Which of 10 crystals of two elements has a maximum lasting d-shell moment of 0.122 μB within 0.005 μB? Candidates are calculated one after the other with PBEsol+DMFT in w2dynamics 1.1.5 on the bands of Quantum ESPRESSO 7.5. The input structures were relaxed with r2SCAN prior to this work. DMFT describes the paramagnet at 600 K.

Values of maximum instantaneous d-shell moment for each candidate, from earlier calculations, are listed below.

\begin{tabular}{lrr}
\hline
candidate & structure & max. instantaneous moment of a d shell (μB) \\
\hline
TiC & WC type & 1.51 \\
RuP3 & P-1 & 1.39 \\
Nb3Ni & Pm-3n & 1.74 \\
Pd3Sn & I4/mmm & 0.68 \\
Nb3Pd & Cmmm & 1.75 \\
PtMo3 & Pm-3n & 1.78 \\
RhSn & NiAs type & 1.13 \\
MnGa2 & P4/mmm & 2.41 \\
AlNi & P2\_13 & 0.95 \\
Ta2Ni & I4/mcm & 1.08 \\
\hline
\end{tabular}

The selection uses a trend from earlier results for crystals of two elements: where the maximum instantaneous d-shell moment is larger, the maximum lasting d-shell moment is mostly larger.

1. The search starts with PtMo3, which gives 0.136 μB.
2. The result exceeds the target. The next candidate has a smaller maximum instantaneous d-shell moment: Nb3Pd (1.75 μB), which gives 0.121 μB.

This is the required crystal. The search is complete after two runs.